The volume per atom of V5CN4 (R-3m) as a function of biaxial strain in the (11-20) plane

At which biaxial strain in the (11-20) plane does V5CN4 (R-3m) reach a volume per atom of 8.80 Å³, within 0.02 Å³? We answer this with r2SCAN calculations in the unnamed plane-wave code. The available settings are -2, -1, 0, +1 and +2 %, and runs are limited to these.

We start at -2 % and obtain 8.48 Å³. The value so far is too low. Since stretching a crystal usually gives it more volume, the next run uses -1 %, which gives 8.57 Å³. Drawing a straight line through the last two points puts the target near +1.6 %. We run the closest available setting, +2 %, and get 8.91 Å³. Next, a linear estimate: about +1.0 %. The nearest available setting is +1 %, and it gives 8.80 Å³. This lies within the tolerance of the target, so the search ends after four runs.

Below is every run from this study, in chronological order.

| strain (%) | volume per atom (Å³) |
|---|---|
| -2 | 8.48 |
| -1 | 8.57 |
| 2 | 8.91 |
| 1 | 8.80 |